We want to find the pressure at which Li2NbBiO6 (P4/m) has a lattice parameter a of 5.298 Å, give or take 0.009 Å. To do so, we run calculations with r2SCAN+SOC in the unnamed code. Only the following settings can be computed: 0, 4, 8 and 16 GPa.

A first calculation at 0 GPa yields 5.478 Å. It is known that pressure usually shortens the lattice parameters. Because the result obtained so far is too high, the next run uses 8 GPa, and it yields 5.376 Å.

Drawing a straight line through the two most recent results points to about 14.1 GPa. We take the closest setting, 16 GPa, and get 5.295 Å. The target of 5.298 Å has now been reached closely enough, and the search finishes after three runs.

The following table gathers the runs from the account above, from first to last.

```
pressure (GPa)  a (Å)
0               5.478
8               5.376
16              5.295
```